Searching crystals with the rock-salt structure for a target minimum direct gap

Target: a minimum direct gap of 3.358 eV, within 0.100 eV. Candidates: 9 crystals with the rock-salt structure. Method: HSE06 in PySCF, one crystal per run. Keep in mind that the geometries come from an earlier relaxation with PBEsol.

The candidates and their known mean atomic mass are listed below.

| candidate | mean atomic mass (u) |
|---|---|
| CaO | 28.0 |
| CaSe | 59.5 |
| CaTe | 83.8 |
| CsCl | 84.2 |
| BaTe | 132.5 |
| PbSe | 143.1 |
| CaS | 36.1 |
| LiI | 66.9 |
| CdS | 72.2 |

For crystals with the rock-salt structure, previous results indicate that the minimum direct gap mostly falls as the mean atomic mass rises: a higher mean atomic mass tends to mean a smaller minimum direct gap. The choice of candidate follows this trend. Run 1: PbSe, giving 0.734 eV. To bring the value up toward the target, we try a lower mean atomic mass. CsCl, at 84.2 u, gives 6.330 eV. Too high. We move to a crystal with a higher mean atomic mass, namely BaTe (132.5 u), which gives 2.560 eV. Based on the results so far and the rule used to guide the search, the crystal we want should have a mean atomic mass between 84.2 u and 132.5 u. None of the remaining untried candidates falls in that range. The closest result was that of BaTe, at 2.560 eV.